Matching a wanted minimum direct gap within crystals that contain gallium

The task is to pick out, from 9 crystals that contain gallium, one with a minimum direct gap of 0.818 eV within 0.070 eV. The candidates are calculated singly with PBEsol in VASP 6.6.1.

Here is the formation energy of every candidate, as found in earlier calculations.

| candidate | structure | formation energy (eV/atom) |
|---|---|---|
| K2NaGaCl6 | Fm-3m | −1.6231 |
| Ga3AlN4 | Cm | −0.8458 |
| CaGa2As2 | P2_1/c | −0.5581 |
| ScGa2B3N6 | Cm | −0.7376 |
| Ga2CdO4 | Cc | −1.6165 |
| YGa2In3N6 | P3m1 | −0.2271 |
| YGa2BN4 | Cm | −0.5612 |
| ScAl2GaN4 | P2/m | −1.2087 |
| AlGaIn2N4 | I-4 | −0.5226 |

In earlier results for crystals that contain gallium, those with a higher formation energy have tended to show a smaller minimum direct gap, and we use that to choose the next candidate.

We began with Ga2CdO4, whose minimum direct gap comes out at 0.989 eV. The value is too high, so we went for ScAl2GaN4, which has a higher formation energy of −1.2087 eV/atom. It gives 1.766 eV. The result for ScAl2GaN4 moved away from the target, against the rule of thumb, so the formation energy is not all that matters. We carry on with the search. To bring the value down to the target, we chose a crystal with a higher formation energy, namely YGa2BN4 at −0.5612 eV/atom. The result is 1.510 eV. That is too high, so we moved to a crystal with a higher formation energy: YGa2In3N6, at −0.2271 eV/atom. It gives 0.808 eV. This crystal meets the target of 0.818 eV, which completes the search.